At which biaxial strain in the (001) plane does the density of PbZrO3 (Amm2) come to 7.470 g/cm³, within a tolerance of 0.020 g/cm³? This is established through calculations with PBE using VASP. The set of permitted settings comprises -2.4, -1.2, 0, +1.2 and +2.4 % and nothing beyond these.

The first run, at 0 %, gives 7.666 g/cm³.

It is known that stretching a crystal usually lowers its density. As the value at this stage is too high, the search proceeds to +2.4 %, which gives 7.469 g/cm³.

This agrees with the target within the tolerance, so no further calculation is required.